The elastic constant C44 across crystals of space group F-43m that contain fluorine and how to locate a target value

Which of these 8 crystals of space group F-43m that contain fluorine has an elastic constant C44 of 4.46 GPa, within 0.40 GPa? We calculate the elastic constant C44 with PET-MAD-S 1.6 in UPET, one candidate at a time.

Earlier calculations provide the formation energy for all candidates, listed here.

```
candidate,formation energy (eV/atom)
TlAgGeF6,-2.2535
LiTlGeF6,-2.6689
NaTlGeF6,-2.6957
KNaGeF6,-2.9725
KAgSnF6,-2.4919
NaInGeF6,-2.6243
CsRbInAgF6,-2.6430
CsNaGeF6,-2.9403
```

Among crystals of space group F-43m that contain fluorine, a higher formation energy has mostly gone with a lower elastic constant C44 in earlier results. This tells us where to look first.

The first candidate is CsNaGeF6, and its elastic constant C44 comes out as 15.23 GPa.

Since we are above the target, we move to a higher formation energy. The candidate is KAgSnF6 (-2.4919 eV/atom), and it gives 4.64 GPa.

So this crystal fits the target within the tolerance, and we stop here.